Target: an effective electron mass of 0.19 mₑ, within 0.01 mₑ. Candidates: 11 single layers. Method: PBE+D3(BJ) in CP2K, one candidate per run. For each candidate, the minimum direct gap is known from earlier calculations. The values are as follows.

\begin{tabular}{lr}
\hline
candidate & minimum direct gap (eV) \\
\hline
MgSn5O6 & 2.87 \\
GaInTeSe & 1.30 \\
SnSe2 & 1.13 \\
CaBiS2F & 0.72 \\
Sb6Te6Se2S & 0.91 \\
AlGaIn2Te2Se2 & 1.23 \\
GeSn3S8 & 1.23 \\
BiSb3Te2Se4 & 1.12 \\
CdCl2 & 3.97 \\
SnS2 & 1.80 \\
LuBiS2O & 0.95 \\
\hline
\end{tabular}

In earlier results for single layers, a larger effective electron mass mostly comes with a larger minimum direct gap. Candidates are chosen with this in mind. The first candidate is CaBiS2F. Its effective electron mass comes out at 0.10 mₑ. Below the target, the search moves to a larger minimum direct gap and takes BiSb3Te2Se4 (1.12 eV). This gives 0.11 mₑ. Since this is too low, a crystal with a larger minimum direct gap is taken next: GaInTeSe, with a minimum direct gap of 1.30 eV, which gives 0.19 mₑ. It meets the target within the tolerance. The search ends after three runs.